Among 10 crystals of space group Pmm2, a crystal with a formation energy of -0.537 eV/atom, within 0.040 eV/atom, was sought by calculating the formation energy of one candidate after another with LDA in GPAW.

For each candidate, the mean nearest-neighbour distance had already been calculated. These values are as follows.

```
candidate,mean nearest-neighbour distance (Å)
TaMoCN,2.1799
Nb3AlRhMo3,2.5527
YScAlInN4,2.1833
TiTaW2Si4,2.5461
Ge3SnPb4,2.6939
Cu3Ag3Pb2,2.6633
AlGaIn2Sb4,2.6724
Ga2In2SbAs2P,2.4835
Al3InAsP3,2.3912
GaIn3Sb3P,2.5760
```

In earlier results for crystals of space group Pmm2, the mean nearest-neighbour distance and the formation energy mostly rise together, and this relation guided which candidate came next.

The search begins with AlGaIn2Sb4, which gives -0.108 eV/atom. As the value is above the target, Ga2In2SbAs2P is chosen next for its smaller mean nearest-neighbour distance of 2.4835 Å, and it gives -0.197 eV/atom. Since the value exceeds the target, the next candidate is Al3InAsP3, whose mean nearest-neighbour distance is smaller at 2.3912 Å. Its result is -0.471 eV/atom. The result lies above the target, and the search moves to a smaller mean nearest-neighbour distance. For YScAlInN4 (2.1833 Å) the calculation yields -1.299 eV/atom. The search ended without a match. Taken together, the results and the rule that guided the search place the sought crystal at a mean nearest-neighbour distance between 2.1833 Å and 2.3912 Å, yet none of the remaining candidates falls within that interval. The closest value obtained was that of Al3InAsP3, at -0.471 eV/atom.